Finding the strain along [0001] under uniaxial stress that sets the transverse strain of CuSnF6 (R-3)

Which strain along [0001] under uniaxial stress brings the transverse strain of CuSnF6 (R-3) to 0.4 %? We accept results within 0.1 %. Each run is done with UPET 0.3.1 at the PET-OMat-S level. The list of possible settings is fixed: -2, -1, +1 and +2 %. Runs at other settings are not possible.

The first run, at −2 %, gives 1.3 %.

The last result is too high. The relevant physics is that a crystal that is stretched in one direction usually shrinks across it. −1 % lies on the side this suggests. Its result is 0.5 %. That is within the tolerance of the target. The search ends here.